**Looking through point defects in crystals that contain antimony for a set value of change in volume per atom**

The question is which of 13 point defects in crystals that contain antimony has a change in volume per atom of -2.45 %, to within 0.10 %. The change in volume per atom is calculated for one candidate at a time with rVV10 in the unnamed plane-wave code.

From earlier work, the distance to the site's neighbours of each candidate is as follows.

| candidate | crystal structure | defect | mean distance to neighbours (Å) |
|---|---|---|---|
| ScGeSbTe4 | R3m | Mg-doped, cell of 28 atoms | 3.0481 |
| SnSb2Te2Se2 | R3m | In-doped, cell of 28 atoms | 2.8156 |
| SbAsSe3 | Pnma | Mg-doped, cell of 40 atoms | 2.7453 |
| Bi4Sb2Te9 | C2/m | Ge-doped, cell of 30 atoms | 3.1099 |
| GeSb2Te2Se2 | R3m | 25% As | 2.7933 |
| Ge3Sb2Se6 | R3m | 25% Si | 2.7753 |
| AuGe2SbTe5 | P3m1 | Bi-doped, cell of 36 atoms | 3.1592 |
| Sb2TeSe2 | R3m | Pb-doped, cell of 35 atoms | 3.0933 |
| Sb2Se3 | Pnma | As-doped, cell of 40 atoms | 2.7686 |
| Sb2S3 | Pnma | V-doped, cell of 40 atoms | 2.4971 |
| GeBi2Sb2Se7 | P3m1 | Ti-doped, cell of 36 atoms | 2.6913 |
| SnBiSbTe4 | C2/m | In-doped, cell of 42 atoms | 3.2157 |
| Ge2Sb4Te7Se | Cm | Sn-doped, cell of 28 atoms | 3.1470 |

As a guide: in earlier results for point defects in crystals that contain antimony, a larger distance to the site's neighbours usually came with a larger change in volume per atom.

1. Starting with Ti-doped GeBi2Sb2Se7: -1.32 %.
2. Too high. Moving to a smaller distance to the site's neighbours, we try V-doped Sb2S3 (2.4971 Å), which gives -2.45 %.

This is the crystal we were looking for, so the search stops here.